### Mean nearest-neighbour distance of Al (P6_3/mmc) as a function of pressure

For Al (P6_3/mmc), the pressure is to be found at which the mean nearest-neighbour distance equals 2.782 Å to within 0.003 Å. The question is answered by calculations with optB88-vdW, using CP2K. No settings other than 0, 1.5, 3 and 6 GPa were considered in the calculations.

The search is started at 0 GPa, where 2.851 Å is obtained. The next run used 1.5 GPa, which gave 2.832 Å. This setting was chosen on the side indicated by physics, since pressure usually brings the atoms closer together and the preceding value was too high. The target is estimated at about 5.4 GPa by a straight line through the two latest runs. The nearest setting that can be used is 6 GPa, and it gives 2.783 Å. The target 2.782 Å is thereby reached within the tolerance, and no further runs were made.